### Searching among crystals that contain arsenic for a wanted effective electron mass

Among 13 crystals that contain arsenic, I searched for the one whose effective electron mass is 1.161 mₑ, with a tolerance of 0.020 mₑ. I calculated the effective electron mass for each candidate in turn using PBE+D3 in SIESTA.

I started from earlier calculations of the band gap, which I collected for all candidates in this table:

\begin{tabular}{lr}
\hline
candidate & band gap (eV) \\
\hline
Al2AsP (R3m) & 1.413 \\
SiGe3As4O2 (P1) & 0.451 \\
AlGa4As5 (I-4) & 0.661 \\
Li4AsH (I4\_1/a) & 0.847 \\
Al2BAsP2 (I-4m2) & 0.731 \\
AlGa5As6 (Cm) & 0.453 \\
SiGeAs2O (P2\_1) & 0.596 \\
BiAsF10 (P4/m) & 1.573 \\
Na6AsPS8 (P-4) & 1.431 \\
Al5As3P2 (R3m) & 1.405 \\
Ga5AsP4 (I-4) & 1.433 \\
Si3GeAs4O2 (P1) & 0.688 \\
Ge2As2O (Cmc2\_1) & 0.452 \\
\hline
\end{tabular}

My choice was guided by a trend in earlier results for crystals that contain arsenic: those with a larger band gap mostly also have a larger effective electron mass.

1. For Al2BAsP2, the first candidate, I got an effective electron mass of 0.335 mₑ.
2. Since the result was below the target, I moved to a larger band gap and tried BiAsF10 (1.573 eV), which gave 1.153 mₑ.

I reached the target with BiAsF10 at 1.153 mₑ, after two runs.